We look for a crystal among 11 crystals that contain palladium whose maximum atomic spin moment is 0.82 μB, to within 0.10 μB. Each candidate is calculated in turn with PBE, using Quantum ESPRESSO 7.5. The following table lists the density of states near the Fermi level of each candidate, taken from earlier calculations.

```
candidate	structure	DOS within 0.2 eV of the Fermi level (states/eV per atom)
MnCoPd2	Cm	0.755
Fe2CoPd	P-6m2	1.280
MnPd2Ru	Pmmm	1.108
MnCoCuPd	Pmm2	0.796
Co6Pd	C2/m	1.105
MnCoNi3Pd3	P-4m2	1.072
MnPd2Sb	Heusler	0.413
Fe2PdPt	P4/mmm	0.664
ScCoPd	Imma	0.890
Ni4Pd	Immm	1.700
Co2Pd	P6_3/mmc	1.210
```

Earlier results for crystals that contain palladium show that those with a higher density of states near the Fermi level mostly have a smaller maximum atomic spin moment. This guides the choice of the next candidate.

For Co6Pd, the first crystal calculated, the result is 1.85 μB. This is too high, so a crystal with a higher density of states near the Fermi level is next: Co2Pd, whose density of states near the Fermi level is 1.210 states/eV per atom. It gives 2.00 μB. The step to Co2Pd increased the distance to the target. Clearly the density of states near the Fermi level does not account for everything, so we continue. To bring the value down, we go to a higher density of states near the Fermi level. The candidate Ni4Pd, at 1.700 states/eV per atom, gives 0.76 μB. The search is complete after three runs, with this crystal as the result.